We sought the biaxial strain in the (11-20) plane at which the effective electron mass of KNbO3 (R3m) reaches 0.434 mₑ, within 0.002 mₑ, using PBEsol calculations in the unnamed code. The accessible settings are restricted to -4.5, -3, -1.5 and 0 %.

The first run, at 0 %, gave 0.670 mₑ. Starting at the limit of the range, the first run gave too high a value. The remaining settings all lie on one side of it. Of these, -1.5 % comes next. Its run gives 0.450 mₑ.

Since the last step moved toward the target without reaching it, we went on to -3 %. This gave 0.434 mₑ. The run at -3 % gave 0.434 mₑ, which meets the target of 0.434 mₑ. The search took three runs.

The following table summarizes every run in the sequence in which it was carried out.

| strain (%) | electron mass (mₑ) |
|---|---|
| 0 | 0.670 |
| -1.5 | 0.450 |
| -3 | 0.434 |